This search covers 10 crystals that contain arsenic. The target is a band gap of 1.7 eV, with a tolerance of 0.1 eV, and I calculate the candidates singly with BLYP+D3 in SIESTA. Here is the mean atomic mass of every candidate, known in advance.

```
candidate           mean atomic mass (u)
AlIn3As4 (Cm)                         84
Al2GaAs2P (Cm)                        51
GaInAs2 (P3m1)                        84
Ga4Sb3As (Cm)                         90
Al2GaSb2As (I-4m2)                    74
ZnAs (Pbca)                           70
Al2GaAsP2 (I-4m2)                     43
Al3Sb2As (P3m1)                       67
MgGeAs2 (Pna2_1)                      62
NaLaMg4As4 (P2/m)                     56
```

Earlier results for crystals that contain arsenic indicate that the band gap tends to be smaller when the mean atomic mass is higher, so I chose candidates with this in mind.

1. I started with NaLaMg4As4. Its band gap comes out as 1.0 eV.
2. The value is too low. So the next pick is Al2GaAsP2, whose mean atomic mass is lower, at 43 u. It gives 1.7 eV.

This crystal meets the target of 1.7 eV, and I stopped the search here.